## Finding the pressure that gives LiNbO3 (R-3c) a chosen band gap

Our aim is a band gap of 3.14 eV for LiNbO3 (R-3c), within 0.01 eV, by choosing the pressure. We find the right setting through LAK calculations done with VASP. The crystal structures used here had been relaxed beforehand with PBEsol. For this question, results are available only for 0, 3, 6 and 9 GPa.

Our starting point is 0 GPa. There the result is 3.11 eV. Since the first run sat at an extreme setting and gave too low a value, only one direction is left to search. The next run used 6 GPa. It gave 3.17 eV. A straight line through the last two runs reaches the target at about 3.0 GPa. The nearest setting available is 3 GPa, which gives 3.14 eV. Since this falls within the tolerance, the search ends after three runs.